## Share of Te replaced by S as a control on the volume per atom of CdHgTeSe (Pmm2)

Using MACE-MPA-0+D3(BJ) in MACE 0.3.16, we look for the share of Te replaced by S that brings the volume per atom of CdHgTeSe (Pmm2) to 27.6 Å³, within 0.2 Å³. We restrict the search to 0, 25, 50, 75 and 100 %, since these are the only settings at which a run is possible.

A first calculation at 50 % gives 29.7 Å³.

Too high. With only one run we lack a direction, so we calculate at 100 % and find 27.5 Å³.

That value lies close enough to the target, 27.6 Å³, and we stop after two runs.